Using PBEsol+DMFT in w2dynamics 1.1.5 on the bands of Quantum ESPRESSO 7.5, we calculate the Sommerfeld coefficient of 13 crystals of three elements one after another until one reaches 0.574 mJ/(K²·mol of atoms) within 0.100 mJ/(K²·mol of atoms). We use crystal structures that were previously relaxed with r2SCAN+D3(BJ). The DMFT results are for the paramagnetic state at 600 K. The following table gives the maximum instantaneous d-shell moment of each candidate as obtained in earlier calculations.

```
candidate	structure	max. instantaneous moment of a d shell (μB)
TaNbS4	P-3m1	1.69
VSn3Se8	P-3m1	2.10
Nb2WS6	P-6m2	1.69
VSb2S6	R3	1.86
NbSnS4	P2/m	1.67
TaNbS4	P-6m2	1.69
TiSeS	P6_3mc	1.46
ZrTiTe4	P2/m	1.54
TiTeSe	P2_1/m	1.51
VSnSe4	P2/m	2.01
Nb2SO3	Pm	1.55
NbBSe	R-3m	1.68
NbSO	Pm	1.59
```

Among crystals of three elements, a larger maximum instantaneous d-shell moment mostly goes with a larger Sommerfeld coefficient in earlier results. We use this trend to choose the next candidate. A first calculation for VSb2S6 gives 1.430 mJ/(K²·mol of atoms). To bring the value down, we select TaNbS4 (P-3m1), whose maximum instantaneous d-shell moment of 1.69 μB is smaller, and obtain 2.185 mJ/(K²·mol of atoms). Here TaNbS4 (P-3m1) breaks the expected trend, ending further from the target, and maximum instantaneous d-shell moment therefore cannot decide alone. The search continues. Being above the target, this points to a crystal with a smaller maximum instantaneous d-shell moment, and TiSeS, at 1.46 μB, yields 0.505 mJ/(K²·mol of atoms). This crystal meets the requirement, and no further candidates need checking.